A target minimum direct gap among crystals that contain bismuth

The workflow calculates the minimum direct gap of 10 crystals that contain bismuth, one at a time. It stops when a result lies within 0.1 eV of 1.4 eV. The calculations use PBE+D3(BJ) in VASP.

The table below gives the known formation energy of each candidate. The values are taken from earlier calculations.

| candidate | structure | formation energy (eV/atom) |
|---|---|---|
| Bi3SbTe5Se | Cm | -0.2220 |
| BiSbI3Cl3 | P3 | -0.8581 |
| BiSeBr | Pnma | -0.6633 |
| Bi3SbTe6 | R3m | -0.2029 |
| AuBiH4O4 | P2/m | -0.8560 |
| BiTeF | P6_3mc | -1.1222 |
| Bi4BrCl3O4 | Amm2 | -1.3740 |
| BiSbSe2I2 | P2_1/m | -0.5264 |
| ZnBi2Se4 | R-3m | -0.4027 |
| Bi3SbTe5Se | Pm | -0.2164 |

The choice of candidates is guided by earlier results for crystals that contain bismuth. In these, the minimum direct gap is mostly smaller when the formation energy is higher.

1. Candidate one is AuBiH4O4. It yields 2.6 eV.
2. Since the value is too high, the next crystal needs a higher formation energy. Bi3SbTe5Se (Cm) has a formation energy of -0.2220 eV/atom. Its calculated value is 0.2 eV.
3. The linear estimate through the last two points is a formation energy of about -0.5390 eV/atom. No remaining candidate matches it exactly. BiSbSe2I2 is nearest, at -0.5264 eV/atom, and gives 1.4 eV.

This crystal is the one that was looked for. The search ends here.